The question is which of 11 crystals of space group P3m1 has an elastic constant C44 of 71.4 GPa to within 3.0 GPa. The elastic constant C44 is obtained candidate by candidate from SevenNet-l3i5 calculations in SevenNet 0.13.0.

From earlier calculations, the mean nearest-neighbour distance of each candidate is already known, and the values are listed below.

| candidate | mean nearest-neighbour distance (Å) |
|---|---|
| HfVCN | 2.160 |
| VMoC | 2.061 |
| Ti3V3Al2C4 | 2.173 |
| TiAlCo8W2 | 2.437 |
| La5YO9 | 2.406 |
| Mn2HgTe2Se | 2.671 |
| AlGa3Sb3P | 2.560 |
| InAuTeSe | 2.681 |
| GaCuO2 | 1.908 |
| Al3NiRh | 2.501 |
| HfSi7C8 | 1.911 |

Since earlier results for crystals of space group P3m1 show that a larger mean nearest-neighbour distance mostly comes with a lower elastic constant C44, we choose the next candidate with this in mind.

Beginning with InAuTeSe, we find an elastic constant C44 of 2.9 GPa. That is too low, so the next candidate should have a smaller mean nearest-neighbour distance: VMoC, with 2.061 Å, which gives 72.7 GPa. The search is thus finished after two runs, since this crystal is the one we set out to find.